Among 11 crystals that contain nitrogen, we look for one with an elastic constant C13 of 20.9 GPa, within 4.0 GPa. The elastic constant C13 is calculated with PET-OMat-S using UPET 0.3.1, for one candidate after another.

For each candidate, the volume per atom is known from earlier calculations:

| candidate | structure | volume per atom (Å³) |
|---|---|---|
| TiNbCN | I4_1md | 10.634 |
| Sc5FeN6 | P-3m1 | 10.793 |
| KLiZrN2 | P-4m2 | 17.879 |
| HfCr2N3 | I4/mmm | 10.044 |
| Y2Sc3N5 | R-3m | 12.797 |
| YAl2GaN4 | P-42m | 12.715 |
| ZrNb3N4 | R-3m | 11.301 |
| Nb2CrWN2 | P4mm | 12.047 |
| V5C2N3 | R-3m | 8.880 |
| Zr6TiN7 | R-3m | 11.783 |
| Zr2HfCN2 | I4/mmm | 12.281 |

Earlier results for crystals that contain nitrogen show that those with a larger volume per atom mostly have a lower elastic constant C13, and this guides the choice of candidates. The first candidate is HfCr2N3, with an elastic constant C13 of 95.9 GPa. Too high. Y2Sc3N5, with a larger volume per atom of 12.797 Å³, comes next. It yields 79.8 GPa. This is above the target. A larger volume per atom should help. KLiZrN2 has a volume per atom of 17.879 Å³, and its result is 21.4 GPa. Since the result lies within the tolerance of the target, this is the crystal we were searching for.